Tuning the elastic constant C44 of Li3Sb (Fm-3m) by pressure

For Li3Sb (Fm-3m), the pressure is sought at which the elastic constant C44 equals 65.0 GPa to within 0.7 GPa. The calculations employ PBEsol and were run in Quantum ESPRESSO. It should be noted that results can be obtained only at 0, 1.5, 3 and 4.5 GPa.

The initial run was made at 0 GPa and produced 50.2 GPa. The starting setting was the most extreme one available. Its value fell short of the target. Settings on the far side do not exist, so the search moved the other way. With 3 GPa, the value is 60.5 GPa. On a straight-line estimate through the last two results, the target lies at about 4.3 GPa. The next run was therefore made at 4.5 GPa, the nearest possible setting, and gave 64.8 GPa. The result is within the tolerance, so no further runs are required.